For HfTi3O8 (C222), a minimum direct gap of 2.13 eV is targeted, with a tolerance of 0.02 eV. The biaxial strain in the (010) plane is varied, and each setting is calculated with PBEsol in GPAW. The available runs cover the settings 0, +1.5, +3 and +4.5 %. No other setting can be run.

At 0 %, the result is 2.26 eV.

The first run was made at an extreme setting. Its result was too high. This left only the settings on one side as candidates. The next choice was +1.5 %, which gave 2.12 eV. The result meets the target of 2.13 eV within the tolerance. No further run is needed, and the search ends after two runs.